# Setting the minimum direct gap of C (P6_3/mmc) through the thickness of a hydrogen-capped film with (10-10) faces

The question is at which thickness of a hydrogen-capped film with (10-10) faces the minimum direct gap of C (P6_3/mmc) reaches 3.5 eV, within 0.1 eV. It is answered by calculations with PBE0@PBE in GPAW. Structural relaxation preceded the calculations and was carried out with PBE. At settings other than 4.4, 8.7, 13.1 and 17.4 Å, no runs could be done.

The search begins at 4.4 Å, where the result is 4.1 eV.

The value from the first run is too high, and that run used the extreme setting. Accordingly, the search continues on the one remaining side with 8.7 Å, which gives 3.5 eV. This result is close enough to the target of 3.5 eV, so the search stops here, after two runs in total.